## Tuning the lattice parameter b of In3Cu2Ag5 (Pm) by pressure

This section determines the pressure for which the lattice parameter b of In3Cu2Ag5 (Pm) is 3.02 Å within 0.01 Å. All runs use r2SCAN in the unnamed code. Runs are available at 0, 1.5, 3 and 6 GPa and at no intermediate or further settings.

Starting at 0 GPa, the calculated value is 3.07 Å.

Because pressure usually shortens the lattice parameters, a value that is too high indicates which side to search. The next setting was 1.5 GPa, and the result was 3.04 Å.

A linear estimate from the last two results gives about 2.5 GPa. The closest setting that can be used is 3 GPa, and it gives 3.02 Å.

Since this is close enough to 3.02 Å, the search is complete.